We sought to identify which of 15 crystals that contain vanadium has a bulk modulus of 146.2 GPa, to within 6.0 GPa, by calculating the bulk modulus of one candidate at a time with PET-MAD-S 1.6 in UPET.

Earlier calculations provide the formation energy of each candidate. These are collected in the following table.

| candidate | formation energy (eV/atom) |
|---|---|
| VWSi4 (C2/m) | −0.37 |
| TaNb2V3N6 (P-6) | −1.23 |
| V6CN2 (P312) | −0.95 |
| Nb4VC2N3 (P-6m2) | −0.97 |
| Nb3VC2N2 (P-6m2) | −0.83 |
| Ta2VN3 (R32) | −1.37 |
| VMoC2 (Pmma) | −0.17 |
| Ti2VC3 (Immm) | −0.90 |
| VMoGe4 (Cmmm) | −0.07 |
| VPdPt (Pmmn) | −0.45 |
| Ta3V2C5 (Immm) | −0.67 |
| NbVSiC (R3m) | −0.49 |
| TiVSi2 (R-3m) | −0.26 |
| TaVRe2 (P2/m) | −0.25 |
| V6CN5 (P2/m) | −1.10 |

Among crystals that contain vanadium, earlier results show that a higher formation energy generally goes with a lower bulk modulus. This trend guided the choice of candidates.

The search started with V6CN5, yielding 276.2 GPa. The result lies above the target. The next candidate, VMoC2, has a higher formation energy (−0.17 eV/atom) and gave 261.9 GPa. Since the value was too high, VMoGe4 was calculated next, its formation energy of −0.07 eV/atom being higher. The result was 150.0 GPa. This crystal thus satisfies the target of 146.2 GPa and concludes the search.